Which of 15 crystals of space group P2_1/m has an effective hole mass of 2.13 mₑ, within 0.07 mₑ? Calculations in the unnamed code with PBEsol answer this, one candidate after another.

The table below gives the band gap for each candidate. These values come from earlier calculations.

```
candidate  band gap (eV)
YGa2N3               1.2
In2TeS               0.4
TaNbO5               2.1
SrAgBiSe3            0.8
Ge2SiN4              2.9
Si2CN4               2.0
SiSn2N4              1.1
MgGeO2               2.1
In3BiS6              1.5
Sc2AlN3              0.3
SrSeO3               3.6
MgSnO2               1.7
Al2AsP               0.3
Sb4SeS5              1.0
SrSO3                4.3
```

We use a rule from earlier results for crystals of space group P2_1/m. In these crystals, the effective hole mass mostly rises with the band gap. So a larger band gap points to a larger effective hole mass. First, Al2AsP is calculated. Its effective hole mass is 0.24 mₑ. The value lies below the target. So the next candidate should have a larger band gap. We take SrSeO3, whose band gap is 3.6 eV. The result is 1.86 mₑ. A straight line through the last two results puts the target at a band gap of about 4.1 eV. Among the remaining candidates, SrSO3 comes nearest, at 4.3 eV. It gives 2.15 mₑ. This crystal meets the target within the tolerance. No further candidates are needed.